We seek the pressure at which YAlO3 (cubic perovskite) has a density of 5.712 g/cm³, to within 0.020 g/cm³, and we use LDA in GPAW 26.7.0 to find it. Our calculations admit no settings other than 0, 5, 10, 15 and 20 GPa.

The search opens with a run at 0 GPa. It yields 5.606 g/cm³. So far the value is too low. Given that pressure raises the density, the search turns to 5 GPa, where the calculation yields 5.723 g/cm³. Here the result reaches the target of 5.712 g/cm³ within the tolerance, and the search ends.